A volume per atom of 27.142 Å³, within 0.600 Å³, is looked for among 11 crystals of space group R3m. Candidates are calculated singly with PET-MAD-S 1.6 in UPET 0.3.1. Known values of mean atomic mass for all candidates are given in the following table.

| candidate | mean atomic mass (u) |
|---|---|
| Mg2AuN | 65 |
| Si2GeC2 | 31 |
| AlB4As2P3 | 31 |
| InBSbN | 65 |
| GeSn6Pb9 | 166 |
| AlGa3SbP5 | 51 |
| Sb2AsP | 87 |
| AlGaPN | 35 |
| YSc3AlN5 | 32 |
| Al3B2As3P2 | 39 |
| CuBiSe2 | 108 |

Previous calculations on crystals of space group R3m mostly show a larger volume per atom for those with a higher mean atomic mass. The search was guided accordingly.

The search is started with Si2GeC2. Its volume per atom is found to be 12.438 Å³. With the result below the target, CuBiSe2 is calculated next, as its mean atomic mass of 108 u is higher. This yields 27.157 Å³. This crystal is therefore the one that was sought, and the search ends after two runs.